## Tuning the lattice parameter c of Mg2IBr3 (P3m1) through the pressure

The aim of this part of the work was to locate the pressure for which the lattice parameter c of Mg2IBr3 (P3m1) equals 12.3647 Å within a tolerance of 0.0500 Å. The calculations were carried out with vdW-DF-cx in SIESTA. Since runs are possible only at 0, 1, 2 and 3 GPa, the answer is restricted to these values.

The search started from 0 GPa, which gives a value of 12.9187 Å. It is known that pressure usually shortens the lattice parameters. As the current result was too high, this pointed to 2 GPa as the next setting, and the run there gave 12.2804 Å. The target therefore lies between the results at 0 GPa and 2 GPa, so the next calculation was made at 1 GPa, between the two. It gives 12.5153 Å. No available setting reached the target of 12.3647 Å within the tolerance. Although it lies between the results for the adjacent settings 1 GPa and 2 GPa, both miss it, with 2 GPa coming closest at 12.2804 Å. A straight line between the two results would reach the target at about 1.6 GPa.

All calculations referred to in the preceding paragraphs are gathered in the table below, listed chronologically.

```
pressure (GPa)	c (Å)
0	12.9187
2	12.2804
1	12.5153
```